The task is to find the biaxial strain in the (001) plane at which the volume per atom of Ti3Au (Pm-3n) reaches 16.22 Å³, to within 0.04 Å³. Calculations with r2SCAN in VASP are used to answer it. The settings that can be calculated are -2, -1, 0, +1 and +2 %. Values in between cannot be run.

Starting at 0 %, the value obtained is 16.45 Å³.

Because stretching a crystal usually gives it more volume, a value that is too high points towards -2 %. That setting is run next and yields 16.02 Å³.

A straight line through the last two runs suggests -1.1 %. The nearest setting that can be used is -1 %, giving 16.23 Å³.

This meets the target of 16.22 Å³ within tolerance. The search is complete after three runs.